Selecting from crystals that contain carbon a crystal with a wanted density

Problem: 11 crystals that contain carbon are candidates for a density of 9.798 g/cm³, within 0.400 g/cm³. We calculate them one by one with PBEsol in Quantum ESPRESSO.

Known beforehand is the mean atomic mass of every candidate:

```
candidate          mean atomic mass (u)
K2CaC2O6 (R-3m)                   21.66
HfTaC2 (P4/mmm)                   95.87
Li2CO3 (C2/m)                     12.31
ZrWC (Ima2)                       95.69
Zr4Nb2CN5 (Pm)                    52.73
Nb3WC4 (Pm-3m)                    63.83
Nb4V2C3N3 (C2/m)                  45.96
Ba2Ag2CS (P-6m2)                  89.08
Ta4V2C3N3 (P-62m)                 75.31
Ti6VC2N5 (R3m)                    30.87
Si4C (C2)                         24.87
```

Earlier results for crystals that contain carbon show mean atomic mass and density mostly rising together: a higher mean atomic mass, a higher density. The next candidate is chosen accordingly.

First, Li2CO3. Its density comes out as 2.312 g/cm³.

Too low, so the next pick has a higher mean atomic mass: Nb3WC4, 63.83 u, giving 9.831 g/cm³.

This is the one looked for. It agrees with 9.798 g/cm³ within the tolerance.